Locating a given density of states near the Fermi level among crystals with the Heusler structure that contain molybdenum

The question addressed was which of 9 crystals with the Heusler structure that contain molybdenum would have a density of states near the Fermi level of 0.70 states/eV per atom with a tolerance of 0.02 states/eV per atom. Calculations with PBE in GPAW 26.7.0 were performed on one candidate at a time. Values of the volume per atom for each candidate were available from earlier calculations and are listed in the following table.

```
candidate  volume per atom (Å³)
AlFe2Mo                  12.538
AlNi2Mo                  12.889
AlCo2Mo                  12.801
TiNbMo2                  16.323
Ta2CoMo                  15.724
TaNbMo2                  16.822
RuWMo2                   15.489
Ti2AlMo                  16.033
Ta2OsMo                  16.422
```

The choice of candidates was guided by earlier results for crystals with the Heusler structure that contain molybdenum, in which the density of states near the Fermi level was mostly lower where the volume per atom was larger.

For Ta2OsMo, the first candidate, the calculated density of states near the Fermi level was 0.27 states/eV per atom. Being too low, the result led to the choice of AlNi2Mo, a crystal with a smaller volume per atom of 12.889 Å³, which yielded 0.87 states/eV per atom. As the value exceeded the target, the next candidate was RuWMo2, whose volume per atom was larger at 15.489 Å³. The result was 1.30 states/eV per atom. The value for RuWMo2 departed from the target rather than approaching it, indicating that factors other than the volume per atom were involved. To lower the result, a candidate with a larger volume per atom was selected, namely Ti2AlMo (16.033 Å³). It gave 0.71 states/eV per atom. The crystal was therefore the one sought, and the search concluded.